For AgW3 (P2/m), the pressure giving a Fermi velocity of 3.81 ×10⁵ m/s, with a tolerance of 0.01 ×10⁵ m/s, was searched for. The calculations were carried out at the WC level using FLEUR MaX-R8.1. Structural relaxation had been performed with PBE before the calculations reported here. Calculations can be performed only at the following settings: 0, 2.5, 5 and 7.5 GPa.

A first calculation was made at 5 GPa, yielding 3.77 ×10⁵ m/s. With the value below the target and only one run available, a second point was required. At 0 GPa, 3.71 ×10⁵ m/s was obtained. Drawing a straight line through the last two points yields about 8.3 GPa for the target. The next run was therefore performed at 7.5 GPa, giving 3.81 ×10⁵ m/s. The target of 3.81 ×10⁵ m/s is thus met within the tolerance, and the search is ended after three runs.